## Tuning the mean nearest-neighbour distance of GaAl3N4 (P3m1) by share of Ga replaced by In

The question is which share of Ga replaced by In gives GaAl3N4 (P3m1) a mean nearest-neighbour distance of 1.9054 Å, allowing a deviation of 0.0006 Å. I answer it with UPET 0.3.1, at the PET-MAD-S 1.6 level. Calculations can be done at 0, 33.3, 66.7 and 100 % and at no other settings.

A first calculation at 100 % yields 1.9125 Å. I began at an extreme setting, and the value came out too high. That leaves the settings on a single side, and of these I take 33.3 % next. The result is 1.9057 Å. This is within the tolerance, so I stop here.